Target volume per atom for InP (zinc blende): scan of share of P replaced by N

The volume per atom of InP (zinc blende) is to reach 17.95 Å³ within 0.50 Å³. The share of P replaced by N needed is found by calculations with PBEsol in VASP. Only the settings 0, 25, 50, 75 and 100 % are available for runs.

First run at 100 % gives 15.52 Å³. The first run used the extreme setting, and its value was too low, so only settings on one side remain. Next is 50 %, giving 20.02 Å³.

A straight line through the last two runs reaches the target at about 73 %. The nearest available setting, 75 %, gives 17.69 Å³. The search is complete after three runs, as this result lies within tolerance.